We searched among 8 crystals of space group P-3m1 for one with an effective hole mass of 0.13 mₑ, within 0.03 mₑ, calculating the effective hole mass of one candidate at a time with PBEsol in VASP. The structures used here had first been relaxed with a different method, PBE. From earlier calculations, the band gap was available for all candidates, as shown here.

```
candidate,band gap (eV)
KAg3O2,1.215
Na3ICl2,2.843
Cs2RbGe3I9,0.575
Cs2RbPb3I9,1.403
CsAg3O2,1.352
MgSnPb4Te6,0.570
RbAg3O2,1.258
Ba3ZrSn2O9,2.359
```

Earlier data on crystals of space group P-3m1 showed a larger band gap mostly paired with a larger effective hole mass. The next candidate was chosen with this in mind.

The search started with Na3ICl2. Its effective hole mass was 0.76 mₑ. Since the last result was too high, a candidate with a smaller band gap was taken. For Cs2RbPb3I9 (1.403 eV), 0.15 mₑ was obtained. The result was within the tolerance of the target, which identified this crystal as the one sought.